We require a crystal, from 14 crystals of space group Imm2, whose maximum zone-centre phonon frequency without LO shift is 533.03 cm⁻¹ (tolerance 20.00 cm⁻¹). Each candidate is calculated in turn with MACE 0.3.16 at the MACE-MPA-0+D3(BJ) level. The table below lists the volume per atom of every candidate, as obtained in earlier calculations.

| candidate | volume per atom (Å³) |
|---|---|
| TiAl2PbO6 | 10.373 |
| BeHg4Te5 | 32.185 |
| BaSrZr2O6 | 14.660 |
| BaSrHf2O6 | 14.190 |
| Ga2BiN3 | 13.832 |
| ZnCdSn2O4 | 16.967 |
| Al4GaAs5 | 22.800 |
| ScPb2BiO6 | 14.800 |
| ZrAl2PbO6 | 10.760 |
| Al3BiAs2 | 25.188 |
| LuYAl2O6 | 10.015 |
| In5Sb2As2P | 30.245 |
| HfAl2PbO6 | 10.737 |
| LaYAl2O6 | 10.618 |

Earlier results for crystals of space group Imm2 show that those with a larger volume per atom mostly have a lower maximum zone-centre phonon frequency without LO shift. This guides the choice of candidates. The first candidate is BeHg4Te5, with a maximum zone-centre phonon frequency without LO shift of 462.36 cm⁻¹. This is below the target, so a crystal with a smaller volume per atom was chosen next: In5Sb2As2P, whose volume per atom is 30.245 Å³. It gives 314.96 cm⁻¹. The result for In5Sb2As2P moved away from the target, contrary to the rule of thumb, so the volume per atom is not the only factor at work. Next comes Al4GaAs5, chosen for its smaller volume per atom of 22.800 Å³ because the last result was too low, and it yields 348.89 cm⁻¹. The value falls short of the target. We therefore moved to BaSrZr2O6, whose volume per atom is smaller at 14.660 Å³, and obtained 759.00 cm⁻¹. From the last two results, a linear estimate puts the target at a volume per atom of roughly 19.145 Å³. Among those left, ZnCdSn2O4 is nearest with 16.967 Å³. It yielded 529.74 cm⁻¹. The search is complete after five runs: ZnCdSn2O4, with a value of 529.74 cm⁻¹.